Among 8 films with (001) faces that contain oxygen, the aim was to find one with a work function of 3.785 eV within 0.070 eV. The work function was calculated for one candidate at a time with PBE in CP2K. For each candidate, the mean nearest-neighbour distance was already available from earlier calculations and is listed here.

\begin{tabular}{lrrr}
\hline
candidate & crystal structure & film & mean nearest-neighbour distance (Å) \\
\hline
SrRuO3(001) & Pnma & 5.5 Å & 2.051 \\
CaMgCuO3(001) & – & 12 Å, Mg at the surface & 2.053 \\
TiWO4(001) & P2/c & 7.3 Å & 1.889 \\
RhO2(001) & rutile & 9.3 Å & 1.928 \\
IrO2(001) & – & 10 Å, Ir at the surface & 1.929 \\
Sr2FeO4(001) & – & 12 Å, Sr at the surface & 2.112 \\
Ir2SnO6(001) & – & 10 Å, Sn at the surface & 1.970 \\
Ir2SiO6(001) & – & 10 Å, Si at the surface & 1.796 \\
\hline
\end{tabular}

For films with (001) faces that contain oxygen, previous results indicated that a larger mean nearest-neighbour distance was mostly accompanied by a smaller work function. This trend was used to choose the next candidate. Starting with Sr2FeO4(001), we obtained 2.329 eV. The result was too low, so a crystal with a smaller mean nearest-neighbour distance was chosen next: Ir2SnO6(001), with a mean nearest-neighbour distance of 1.970 Å. It gave 4.835 eV. A linear estimate from the two most recent results put the target near a mean nearest-neighbour distance of 2.029 Å. The closest remaining candidate was SrRuO3(001), with 2.051 Å, which yielded 4.275 eV. The next candidate, CaMgCuO3(001), was chosen for its larger mean nearest-neighbour distance of 2.053 Å, because the previous value was too high. It gave 3.799 eV. This crystal was therefore the one sought, and the search ended.